### Finding the strain along [001] under uniaxial stress that gives YNbO4 (P2_1) a chosen effective electron mass

We want to find the strain along [001] under uniaxial stress at which YNbO4 (P2_1) has an effective electron mass of 1.598 mₑ, within 0.020 mₑ. To find it, we use calculations with r2SCAN, carried out in the unnamed code. These calculations start from structures that had been relaxed with PBEsol, not with the method used for the values themselves. Calculations are available only at the following settings: 0, +0.75, +1.5 and +2.25 %.

A first run at 0 % yields 1.553 mₑ. Since the first run already sat at one end of the range of settings and its value was too low, the remaining candidates all lie on one side of it. Of these, +0.75 % comes next, and it gives 1.663 mₑ. No available setting meets the target. The neighbouring settings 0 % and +0.75 % give results on either side of 1.598 mₑ, yet both fall outside the tolerance. The nearest is 0 %, with 1.553 mₑ, and linear interpolation between the two places the target at about +0.31 %.